**LiH (rock salt): the share of Li replaced by Na needed for a wanted transverse speed of sound**

Using PBE in Quantum ESPRESSO, I look for the share of Li replaced by Na at which LiH (rock salt) reaches a transverse speed of sound of 6.344 km/s, within 0.300 km/s. Runs are available at 0, 25, 75 and 100 % and at no other settings.

The first run, at 100 %, gives 3.702 km/s. My first run used the setting at one end of the range, and its result came out too low. That leaves only settings on one side, so I ran 25 % next, which gives 5.608 km/s.

Since the last step helped but did not suffice, I go further, to 0 %, and obtain 7.204 km/s. Outcome: no suitable setting. 0 % and 25 % are neighbouring settings whose results enclose 6.344 km/s, but each misses the tolerance. Best of the two is 25 % (5.608 km/s). By linear interpolation the target would be met at about 13 %.

Below are the runs described above, listed from first to last.

| share replaced (%) | transverse speed of sound (km/s) |
|---|---|
| 100 | 3.702 |
| 25 | 5.608 |
| 0 | 7.204 |